### Choosing one of the crystals of space group R3m by its elastic constant C33

Among 9 crystals of space group R3m, I searched for the one whose elastic constant C33 is 120 GPa, with a tolerance of 10 GPa. I calculated the elastic constant C33 for each candidate in turn using PET-OMat-S in UPET. For each candidate, the volume per atom is known from earlier calculations, as shown in the following table.

| candidate | volume per atom (Å³) |
|---|---|
| Mg4Zn3CdTe8 | 32.873 |
| AlCu2Ir | 13.066 |
| BaSnS3 | 26.326 |
| Al3Ga4Sb7 | 30.102 |
| AlGa4Sb3N2 | 22.118 |
| HfTi3CN3 | 10.339 |
| Ta3Mn3Al2 | 14.630 |
| TaGeC2 | 13.385 |
| Zn7Se3S4 | 21.646 |

Since earlier results for crystals of space group R3m show that a larger volume per atom mostly means a lower elastic constant C33, I used the volume per atom to decide where to look next.

1. My first calculation was for BaSnS3, with a result of 47 GPa.
2. To bring the result up, I went to AlGa4Sb3N2, which has a smaller volume per atom (22.118 Å³). Its result was 122 GPa.

So this is the crystal I was searching for, and I stopped at this point.